From a set of 11 copper vacancies, a crystal with a defect formation energy of 0.81 eV (tolerance 0.05 eV) is sought. The calculations are carried out with MACE-MPA-0+D3(BJ) in MACE 0.3.16, for one candidate at a time.

For each candidate, the outward shift of the neighbours is available from earlier work and appears in the table below.

```
candidate   crystal structure                                      defect  mean outward shift of neighbours (Å)
AlInCu2O4               P-3m1                Cu vacancy, cell of 31 atoms                                 0.033
CuScO2               P6_3/mmc                Cu vacancy, cell of 31 atoms                                 0.063
InCuSe2                 I-42d                Cu vacancy, cell of 31 atoms                                -0.135
GaInCu2O4               P-3m1                Cu vacancy, cell of 31 atoms                                 0.041
Cu3N                ReO3 type                Cu vacancy, cell of 31 atoms                                -0.017
InCu7O4                  C2/m  Cu vacancy (site 4 of 4), cell of 23 atoms                                -0.223
CuAg3I4                 P-43m                Cu vacancy, cell of 31 atoms                                -0.095
Al2CuAgSe4                I-4                Cu vacancy, cell of 31 atoms                                -0.112
CdCu2SnS4               I-42m                Cu vacancy, cell of 31 atoms                                -0.088
MgCu2SnTe4                I-4  Cu vacancy (site 2 of 2), cell of 31 atoms                                -0.170
Cu2O                    Pn-3m                Cu vacancy, cell of 23 atoms                                -0.291
```

The search is guided by earlier results for copper vacancies: in these, a larger outward shift of the neighbours is mostly accompanied by a higher defect formation energy. For the first candidate, the Cu vacancy in InCu7O4, the calculation yields 0.01 eV. With the value too low, the Cu vacancy in Cu3N is chosen next for its larger outward shift of the neighbours of -0.017 Å. The calculation returns 0.82 eV. The result is within the tolerance, and the search ends with this crystal.